# Finding the biaxial strain in the (001) plane at which BaCaTi2O6 (P4/mmm) reaches a target volume per atom

Using PET-MAD-S 1.6 in UPET, I look for the biaxial strain in the (001) plane at which BaCaTi2O6 (P4/mmm) reaches a volume per atom of 12.9 Å³, within 0.1 Å³. Available settings: 0, +1.5, +3 and +4.5 %. Calculations at other settings are not possible.

At 0 %, the result is 12.1 Å³. The value so far is too low. Since stretching a crystal usually gives it more volume, I moved to +3 %, which gives 12.6 Å³.

A straight line through the last two runs reaches the target at about +4.8 %. The nearest available setting is +4.5 %, which gives 12.9 Å³. This result lies within the tolerance of the target, and I stop after three runs.